Screening crystals of space group P3m1 that contain sulfur for a given elastic constant C13

Using UPET 0.3.1 with PET-OMat-S, we calculate the elastic constant C13 of one candidate at a time until one of the 12 crystals of space group P3m1 that contain sulfur comes within 0.90 GPa of 32.82 GPa.

Earlier calculations provide the mean nearest-neighbour distance for all candidates, listed here.

\begin{tabular}{lr}
\hline
candidate & mean nearest-neighbour distance (Å) \\
\hline
MgCd2SeS2 & 2.559 \\
CdCu2HgS4 & 2.372 \\
Mn2TeS & 2.504 \\
Mg3Zn3SeS5 & 2.396 \\
Zn2Hg2TeS3 & 2.494 \\
Mg8Te3Se4S & 2.621 \\
Zn5HgS6 & 2.372 \\
ZnCd5Se3S3 & 2.557 \\
Pb8Te3Se4S & 3.001 \\
ScAgS2 & 2.525 \\
Mg3HgTe2S2 & 2.597 \\
Mg2HgSeS2 & 2.518 \\
\hline
\end{tabular}

We can use what is known about crystals of space group P3m1 that contain sulfur. In earlier results, those with a larger mean nearest-neighbour distance mostly had a lower elastic constant C13, and we choose the next candidate accordingly.

For CdCu2HgS4, our first candidate, the calculation gives 45.89 GPa.

Since we are above the target, we move to a larger mean nearest-neighbour distance. The candidate is MgCd2SeS2 (2.559 Å), and it gives 33.37 GPa.

That is within the tolerance, so this crystal is the one we wanted.